Calculations with PW91 in SIESTA 5.4.2 are used to identify which of 8 crystals that contain cadmium reaches a minimum direct gap of 3.86 eV, within 0.10 eV, by taking the candidates one at a time. It should be kept in mind that the geometries come from a prior relaxation with r2SCAN.

Each candidate's mean atomic mass, known beforehand, appears in the table that follows.

```
candidate   structure  mean atomic mass (u)
Rb2CdSe2O6       R-3m                 48.84
K2CdSe2O6        R-3m                 40.41
Tl2CdSe2O6       R-3m                 70.46
MgCdHg2Te4       Pmm2                131.04
ZnCd7Se8         P3m1                 92.75
Cs2CdSe2O6       R-3m                 57.47
MgCd3O4          P3m1                 53.19
Na2CdSe2O6       R-3m                 37.48
```

For crystals that contain cadmium, earlier results suggest that the mean atomic mass and the minimum direct gap tend to move in opposite directions: a higher mean atomic mass mostly comes with a smaller minimum direct gap. This guides the choice of candidates.

1. The search begins with ZnCd7Se8, which yields 0.72 eV.
2. The result falls short of the target. We therefore choose Na2CdSe2O6, with its lower mean atomic mass of 37.48 u, and the calculation gives 4.02 eV.
3. From the last two points, a straight line reaches the target at a mean atomic mass of about 40.16 u. We therefore calculate K2CdSe2O6, whose mean atomic mass of 40.41 u is closest, and obtain 4.01 eV.
4. Being above the target, the result points toward a higher mean atomic mass, so we calculate Rb2CdSe2O6 (48.84 u) and find 3.93 eV.

This crystal is therefore the one the search was looking for.